### Picking a crystal by its entropy at 298 K: a look at crystals of two elements

Here the goal is an entropy at 298 K of 25.05 J/(K·mol of atoms), to within 0.70 J/(K·mol of atoms), and the candidates are 11 crystals of two elements. Using PBEsol in VASP 6.6.1, we calculate them one at a time. From previous calculations, the candidates have these values of mean nearest-neighbour distance:

| candidate | mean nearest-neighbour distance (Å) |
|---|---|
| CaSi2 (P4_332) | 2.5901 |
| MoC (WC type) | 2.1819 |
| NiB (Pnma) | 1.9470 |
| CuIr (WC type) | 2.6299 |
| Al3Ag (I4/mmm) | 2.8538 |
| Al3Co (P4/mmm) | 2.5225 |
| ScAs (rock salt) | 2.7084 |
| Mg5Cd (P-62m) | 3.0979 |
| SnAs (rock salt) | 2.8580 |
| VW (CsCl type) | 2.6413 |
| Al3Ni (P-6m2) | 2.5409 |

Earlier results for crystals of two elements offer a useful guide: those with a larger mean nearest-neighbour distance mostly have a higher entropy at 298 K as well.

We start with Al3Ag, which comes out at 34.54 J/(K·mol of atoms). The value lies above the target. A crystal with a smaller mean nearest-neighbour distance should help, so Al3Ni (2.5409 Å) is next, giving 26.75 J/(K·mol of atoms). The last two results, joined by a straight line, reach the target at a mean nearest-neighbour distance of about 2.4726 Å. Among the remaining crystals, Al3Co is nearest with 2.5225 Å, giving 24.81 J/(K·mol of atoms). So this is the crystal we set out to find, and it took three runs to get there.